The biaxial strain in the (100) plane at which CrWSi2Ge2 (Amm2) attains a chosen strain normal to the plane

We next determine the biaxial strain in the (100) plane that gives CrWSi2Ge2 (Amm2) a strain normal to the plane of -0.7 %, within 0.1 %, through a series of PBE calculations in VASP. Runs are available at -2, -1, +1 and +2 % and at no other settings.

The first run, at -1 %, gives 0.4 %. The value so far is too high. Since a crystal that is stretched in a plane usually gets thinner across it, the next run moved to +1 %, which gave -0.4 %. Following a straight line through the two most recent runs, we expect the target around +1.7 %. At +2 %, the nearest available setting, we obtain -0.7 %. This is close enough to -0.7 % to satisfy the tolerance, and the search stops at this point.